Aim: the biaxial strain in the (0001) plane that brings the mean nearest-neighbour distance of ZrHf2Cr2N5 (R3m) to 2.1483 Å, within 0.0008 Å. Method: PBEsol in VASP. The protocol allows runs at 0, +0.5, +1 and +1.5 % and at no other settings.

My first calculation is at +1 %, with a result of 2.1594 Å.

So far the value is too high. It is known that stretching a crystal usually moves its atoms apart. I therefore choose +0.5 % as the next setting and obtain 2.1540 Å.

Drawing a straight line through the last two runs puts the target at roughly -0.03 %. I take 0 %, the nearest available, and get 2.1488 Å.

That meets the target of 2.1483 Å within the tolerance, and the search ends after three runs.